At which share of Zr replaced by Ti does the volume per atom of Zr3HfO8 (I-42m) come to 11.234 Å³, within 0.050 Å³? Calculations with r2SCAN in VASP 6.6.1 are used to answer this. Runs can be performed at 0, 33.3, 66.7 and 100 %, and at no other setting.

The search starts at 100 %, with a result of 10.157 Å³. The first run used the extreme setting at one end of the available range, and its value was already too low. Only settings on one side of it could therefore raise the value, and the next run used 66.7 %, which gave 10.654 Å³. Linear estimation from the last two runs places the target near 28 %. The closest available setting, 33.3 %, gives 10.992 Å³. A straight line through the last two runs reaches the target at about 9 %. The nearest available setting is 0 %, which gives 11.216 Å³. The deviation from the target is within the tolerance. The search therefore ends.